I searched for the pressure at which the lattice parameter c of ZnS (P6_3mc) comes to 18.463 Å, with a tolerance of 0.020 Å, running r2SCAN in the unnamed plane-wave code. Keep in mind that I can only compute at 0, 1.5, 3 and 4.5 GPa.

My first run was at 0 GPa, which gives 18.690 Å.

At this point the value is too high. Since pressure usually shortens the lattice parameters, I moved to 1.5 GPa, which gave 18.579 Å.

A straight line through the last two runs reaches the target at about 3.1 GPa. The nearest setting I can use is 3 GPa, which gives 18.477 Å.

Since this is within the tolerance, I ended the search here.